### Screening crystals of space group R3 for a target band gap

The task is to find, among 11 crystals of space group R3, a crystal whose band gap is 2.332 eV to within 0.100 eV. Each candidate is calculated separately using SIESTA with PBEsol. Before these calculations, the structures had been relaxed with PBE. The following table lists the known mean atomic mass for each candidate.

```json
[
  {"candidate": "NaNb2HO6", "mean atomic mass (u)": 30.6},
  {"candidate": "TaNbAg2O6", "mean atomic mass (u)": 58.6},
  {"candidate": "Co4Si3Ge", "mean atomic mass (u)": 49.1},
  {"candidate": "NaTa2Ag3Sb2O12", "mean atomic mass (u)": 57.2},
  {"candidate": "Zr3Si3N8", "mean atomic mass (u)": 33.6},
  {"candidate": "Na3LiNb2Sb2O12", "mean atomic mass (u)": 34.9},
  {"candidate": "ScIn3O6", "mean atomic mass (u)": 48.5},
  {"candidate": "Hf3Si3N8", "mean atomic mass (u)": 52.3},
  {"candidate": "AlGaIn2Se6", "mean atomic mass (u)": 80.0},
  {"candidate": "ScAl2BiO6", "mean atomic mass (u)": 40.4},
  {"candidate": "LuAl2GaO6", "mean atomic mass (u)": 39.5}
]
```

Earlier results for crystals of space group R3 show that those with a higher mean atomic mass mostly have a smaller band gap, and I used this to guide my choice.

The first calculation, for AlGaIn2Se6, gives 0.000 eV. Since the result is too low, I moved to Co4Si3Ge, whose mean atomic mass is lower at 49.1 u. The result is 0.000 eV. The value is too low. So the next pick is Zr3Si3N8, whose mean atomic mass is lower, at 33.6 u. It gives 2.325 eV. With this result, I have found the crystal I was looking for, after three runs.